For ZrTe (Pnma), we look for the thickness of a film with (001) faces that gives a work function of 4.02 eV within 0.01 eV, using PBEsol calculations in GPAW 26.7.0. The structures come from a prior relaxation with PBE. Runs are possible only at 3.5, 7, 10.5 and 14 Å, and the search therefore stays within this set.

We start at 10.5 Å and obtain 3.85 eV. The result falls short of the target. We test 7 Å to learn which way the value moves and get 3.93 eV.

The value moves toward the target but falls short, so we go further, to 3.5 Å, and obtain 4.03 eV. The value falls within the tolerance. We stop the search.